**Finding the biaxial strain in the (11-20) plane at which AlGa2As2P (P3m1) reaches a target density**

The density of AlGa2As2P (P3m1) should come to 4.30 g/cm³, within 0.01 g/cm³. Calculations in VASP 6.6.1 with PBEsol show at which biaxial strain in the (11-20) plane this happens. Runs are possible only at -1.5, -0.75, 0, +0.75 and +1.5 %.

Starting at -0.75 %, the calculation returns 4.44 g/cm³.

Because stretching a crystal usually lowers its density, a value that is too high calls for a step toward 0 %. That run yields 4.39 g/cm³.

By a straight line through the two latest runs, the target falls at about +1.35 %. The closest setting, +1.5 %, yields 4.30 g/cm³.

This meets the target: at +1.5 %, the value is 4.30 g/cm³, after three runs.